## Screening crystals that contain barium for a given Young's modulus

Among 12 crystals that contain barium, the search looks for a Young's modulus of 160.45 GPa, allowing 6.00 GPa. Each candidate is calculated separately with MACE-MPA-0 in MACE 0.3.16. Each candidate has a formation energy from earlier calculations. These are listed below.

<table>
<tr><th>candidate</th><th>structure</th><th>formation energy (eV/atom)</th></tr>
<tr><td>Ba2CoAgAs2</td><td>Pmm2</td><td>-0.611</td></tr>
<tr><td>Ba2Zr3SnO9</td><td>P4/mmm</td><td>-3.059</td></tr>
<tr><td>Ba3HfNb2O9</td><td>P4/mmm</td><td>-3.109</td></tr>
<tr><td>Ba2TaSnO6</td><td>R-3m</td><td>-2.705</td></tr>
<tr><td>Ba2ZrTiO6</td><td>P4/mmm</td><td>-3.289</td></tr>
<tr><td>BaO</td><td>rock salt</td><td>-2.594</td></tr>
<tr><td>Ba3PN</td><td>Pm-3m</td><td>-0.590</td></tr>
<tr><td>BaPbSO6</td><td>F-43m</td><td>-1.249</td></tr>
<tr><td>Ba2ScBiO6</td><td>P4/mmm</td><td>-2.507</td></tr>
<tr><td>Ba2Zr3PbO9</td><td>P4/mmm</td><td>-3.100</td></tr>
<tr><td>Ba2CaNb3O9</td><td>Cmmm</td><td>-2.874</td></tr>
<tr><td>BaS</td><td>rock salt</td><td>-2.085</td></tr>
</table>

The choice of the next candidate follows a trend from earlier results for crystals that contain barium: where the formation energy is higher, the Young's modulus is mostly lower.

The search starts with BaO, which gives 87.15 GPa.

Too low. A crystal with a lower formation energy is chosen, Ba2ZrTiO6 (-3.289 eV/atom), and gives 229.01 GPa.

A straight line through the two latest results gives a formation energy of about -2.953 eV/atom. Ba2CaNb3O9 comes nearest with -2.874 eV/atom, and its result is 158.22 GPa.

The crystal meets the criterion, so no further candidate is needed. Total: three runs.